At which biaxial strain in its plane does the film height of VWTe2S2 (single layer) reach 3.212 Å, within 0.006 Å? Calculations with PBE in VASP answer this. Only -1.5, 0, +1.5 and +3 % are possible as settings for the runs.

The search starts at 0 %. The result is 3.291 Å.

Too high so far. To learn the direction, a second run is made at +3 %, giving 3.216 Å.

This is within the tolerance, and the search ends after two runs.